**WMoS4 (single layer): biaxial strain in its plane needed for a chosen minimum direct gap**

For WMoS4 (single layer), the biaxial strain in its plane is varied until the minimum direct gap is 1.648 eV within 0.020 eV. Each run is a TPSS calculation in VASP 6.6.1. Relaxation was done separately, with PBEsol, ahead of these calculations. We can run at 0, +0.75, +1.5 and +2.25 %, nothing in between.

At 0 % the result is 1.839 eV. Since the first run was at the end of the range and already came out too high, the search can move in one direction only. +0.75 % gives 1.761 eV. A linear estimate from the last two runs points to about +1.84 %. The closest available setting, +1.5 %, gives 1.678 eV. The last change moved toward the target without reaching it, so +2.25 % is next and gives 1.596 eV. No setting meets the target of 1.648 eV. The results of +1.5 % and +2.25 %, neighbouring settings, lie on either side of it, but neither is within the tolerance. Closest is +1.5 %, with 1.678 eV. A straight line between the two results reaches 1.648 eV at about +1.77 %.